Problem: from 11 crystals of space group Pm, find a crystal with a band gap of 3.407 eV (tolerance 0.080 eV). The band gap is computed with HSE06@PBE in GPAW 26.7.0 for one candidate at a time. Before these calculations, the structures had been relaxed with a different method, PBEsol. Known mean atomic masses of the candidates:

| candidate | mean atomic mass (u) |
|---|---|
| MgZnCd2O4 | 47.3 |
| MgZn7S8 | 46.2 |
| ZrSi2N4 | 29.1 |
| Ge2SeSO6 | 35.2 |
| SiGe | 50.4 |
| Zn3CdSe4 | 78.1 |
| Be3CdO4 | 25.4 |
| Al2Ga3InAs4P2 | 61.6 |
| Na8Tl2Br2ClF7 | 46.0 |
| MgSnSe2 | 75.2 |
| AlGaInAs2P | 65.4 |

For crystals of space group Pm, earlier results suggest that a higher mean atomic mass usually comes with a smaller band gap, so the choice follows that trend.

First, AlGaInAs2P is calculated, with a band gap of 1.447 eV. A candidate with a lower mean atomic mass should bring the value up. The next one is ZrSi2N4, whose mean atomic mass is 29.1 u, and it gives 3.385 eV. The search ends here after two runs: this crystal meets the target.